# A crystal with the chosen formation energy among crystals that contain barium

Among 14 crystals that contain barium, which one reaches a formation energy of -0.4716 eV/atom, to within 0.1000 eV/atom? Candidates are calculated one by one with MACE-MPA-0 in MACE.

The following table shows the volume per atom of the candidates, as obtained in earlier calculations.

```
candidate      structure  volume per atom (Å³)
Ba2CuSb2O6        I4/mmm                 17.25
Ba4SO3             Pm-3m                 25.27
BaNi2As2          I4/mmm                 20.20
Ba3ZrTi2O9        P4/mmm                 13.92
Ba2ScNbSe6         Fm-3m                 28.13
Ba2NbRuO6         P4/mmm                 14.05
Ba3HfSn2O9        P4/mmm                 14.72
Ba4ZrHfTi2O12     I4/mmm                 14.16
BaSrSb6           P4/mmm                 30.55
BaCaZrHfO6          Pmmm                 14.61
BaTi2PbO6           Amm2                 13.31
BaHfAl2O6            R32                 11.25
Ba3Zr2HfO9          Cmmm                 15.24
BaScAlB2O7            R3                 16.57
```

Earlier results for crystals that contain barium show that those with a larger volume per atom mostly have a higher formation energy. This guides the choice of the next candidate.

The first candidate is Ba2CuSb2O6, and its formation energy comes out as -1.6596 eV/atom. Since the value is too low, a larger volume per atom is needed. Ba4SO3 has 25.27 Å³ and gives -2.3104 eV/atom. Ba4SO3 does not follow the rule of thumb: its result moved away from the target. So volume per atom is not the whole story. The search goes on. Since the value is too low, a larger volume per atom is needed. BaSrSb6 has 30.55 Å³ and gives -0.4109 eV/atom. That matches the target of -0.4716 eV/atom, and the search stops after three runs.